**Identification of a crystal with a given change in volume per atom among niobium-doped crystals that contain hafnium**

It was to be determined which of 9 niobium-doped crystals that contain hafnium has a change in volume per atom of −0.479 % within 0.040 %. Candidates were calculated one after the other using SevenNet at the SevenNet-0 level.

The candidates are listed below together with their distance to the site's neighbours, taken from earlier calculations.

```
candidate   crystal structure                      defect  mean distance to neighbours (Å)
Hf2Ge                  I4/mcm  Nb-doped, cell of 24 atoms                             3.19
Zr2Hf3N5                 R-3m  Nb-doped, cell of 30 atoms                             2.34
HfN               zinc blende  Nb-doped, cell of 32 atoms                             2.25
ZrHf2TiO8                  Pm  Nb-doped, cell of 24 atoms                             2.14
ZrHfTiGeO8                I-4  Nb-doped, cell of 48 atoms                             2.16
ZrHfV4                  F-43m  Nb-doped, cell of 24 atoms                             3.04
HfO2                 I4_1/amd  Nb-doped, cell of 30 atoms                             2.06
ZrHfSi2O8               I-4m2  Nb-doped, cell of 48 atoms                             2.17
HfTiO4               P2_12_12  Nb-doped, cell of 24 atoms                             2.05
```

For niobium-doped crystals that contain hafnium, it was found earlier that the change in volume per atom is mostly smaller where the distance to the site's neighbours is larger. This trend is used in selecting candidates. Nb-doped HfO2 was calculated first, yielding a change in volume per atom of −0.139 %. Since the last result was too high, a candidate with a larger distance to the site's neighbours was taken. For Nb-doped Zr2Hf3N5 (2.34 Å), −0.567 % was obtained. Drawing a straight line through the previous two results pointed to a distance to the site's neighbours of about 2.28 Å. Among those left, Nb-doped HfN (2.25 Å) was closest. Its result was −0.327 %. The search was ended without a match. From the results obtained so far and the rule by which the search was guided, the distance to the site's neighbours of the wanted crystal is expected to lie between 2.25 Å and 2.34 Å, but none of the untried candidates falls in that interval. The closest result was obtained for Nb-doped Zr2Hf3N5, with −0.567 %.